The runs below seek the share of Cl replaced by Br at which ZrHfCl8 (P2) has a volume per atom of 31.79 Å³, within 0.09 Å³. All of them were carried out with optB88-vdW in CP2K 2026.2. Runs can be carried out at 0, 37.5, 50, 87.5 and 100 % and at no other settings.

Starting at 37.5 %, the value obtained is 29.12 Å³. Being too low, this first value calls for a second run to find the direction. At 0 % the result is 26.92 Å³. Drawing a straight line through the two most recent results puts the target at about 83 %. The closest setting that can be used is 87.5 %, which gives 31.60 Å³. The previous step was in the right direction but too small. A run further on, at 100 %, returns 32.06 Å³. No available setting gives a result within the tolerance of the target. The two neighbouring settings 87.5 % and 100 % bracket 31.79 Å³, and the closer of them, 87.5 %, gives 31.60 Å³. A straight line between their results would reach the target at about 93 %.